The task is to pick out, among 14 crystals of four elements, one with an effective hole mass of 0.870 mₑ, within 0.080 mₑ. Each candidate is calculated in turn with PBEsol in VASP 6.6.1.

Earlier calculations already provide the minimum direct gap of each candidate, listed in the table below.

| candidate | minimum direct gap (eV) |
|---|---|
| AlGa2AsP2 (I-4m2) | 1.3 |
| BaZnC2O6 (R-3m) | 3.1 |
| Mg3HgTe3S (Pmm2) | 1.1 |
| KNa4LiSb2 (R-3m) | 0.5 |
| LuScAl2O6 (P-6m2) | 2.6 |
| YAlGa2N4 (C2/m) | 1.9 |
| Sc3Ga3In2N8 (Pm) | 1.3 |
| ZrHf2TiO8 (Cmmm) | 2.6 |
| TaVMoO8 (Cm) | 1.5 |
| Ga5InAs4P2 (Pm) | 0.5 |
| MgZnCd3Te5 (R3m) | 0.8 |
| Co2SbAsSe2 (P2_1) | 0.6 |
| Cs2In2Br3Cl3 (Fmm2) | 1.5 |
| BaLaBiCl8 (C2) | 3.1 |

Among crystals of four elements, the minimum direct gap and the effective hole mass tend to rise together in earlier results, so a larger minimum direct gap points to a larger effective hole mass. This helps decide where to look.

The calculation begins with YAlGa2N4 and returns 0.598 mₑ. Since the value is below the target, the search moves to a crystal with a larger minimum direct gap, namely LuScAl2O6 (2.6 eV), which gives 0.873 mₑ. The result sits close enough to the target to settle the matter, and the search ends with this crystal after two runs.